Locating the pressure that yields a desired lattice parameter c for HgSnPb3S5 (I4mm)

This section locates the pressure at which the calculated lattice parameter c of HgSnPb3S5 (I4mm) equals 28.717 Å, within 0.030 Å. All runs use PBEsol in VASP. Only the settings 0, 1, 2 and 4 GPa are admissible for the calculations.

The first run, at 2 GPa, gives 28.410 Å. 1 GPa is chosen next because the value is too low and pressure usually shortens the lattice parameters. This run gives 28.548 Å. The last two results, joined by a straight line, meet the target at roughly −0.2 GPa. At 0 GPa, the nearest setting, the calculation yields 28.698 Å. The result is close enough to the target of 28.717 Å, so no further runs are needed.

The runs, in the order carried out, are collected in the following table.

| pressure (GPa) | c (Å) |
|---|---|
| 2 | 28.410 |
| 1 | 28.548 |
| 0 | 28.698 |